This entry follows a search through 10 crystals of the CdI2 type for a density of states near the Fermi level of 0.160 states/eV per atom, within 0.020 states/eV per atom. Each candidate is calculated in turn with r2SCAN+D3(BJ), using VASP. The volume per atom of every candidate is already known from earlier calculations:

```json
[
  {"candidate": "BaGe2", "volume per atom (Å³)": 27.4},
  {"candidate": "NiS2", "volume per atom (Å³)": 15.4},
  {"candidate": "BiS2", "volume per atom (Å³)": 23.6},
  {"candidate": "TiSe2", "volume per atom (Å³)": 21.8},
  {"candidate": "NiSe2", "volume per atom (Å³)": 17.8},
  {"candidate": "PtSe2", "volume per atom (Å³)": 21.0},
  {"candidate": "RuS2", "volume per atom (Å³)": 16.6},
  {"candidate": "VS2", "volume per atom (Å³)": 16.8},
  {"candidate": "HfTe2", "volume per atom (Å³)": 30.7},
  {"candidate": "NbS2", "volume per atom (Å³)": 19.2}
]
```

In earlier results for crystals of the CdI2 type, the ones with a larger volume per atom have mostly had a lower density of states near the Fermi level. We use this to pick the next candidate.

The search begins with RuS2, at 1.264 states/eV per atom.

The result is above the target, so the next candidate should have a larger volume per atom. HfTe2, with 30.7 Å³, comes out at 0.158 states/eV per atom.

That fits, so the search stops with this crystal.